The target is a mean nearest-neighbour distance of 2.4961 Å for TaNbP2 (C2), with a tolerance of 0.0006 Å. We vary the biaxial strain in the (010) plane and compute each setting with LDA in SIESTA. We restrict the calculations to the settings -1, -0.5, 0, +0.5 and +1 %, since the setup admits no others.

Starting at 0 %, we find 2.4985 Å.

So far the value is too high. We know that stretching a crystal usually moves its atoms apart. The next run therefore uses −0.5 % and returns 2.4960 Å.

This is close enough to the target of 2.4961 Å, and the protocol ends after two runs.

The runs bracket 2.4961 Å, and interpolation places it at approximately −0.480 %.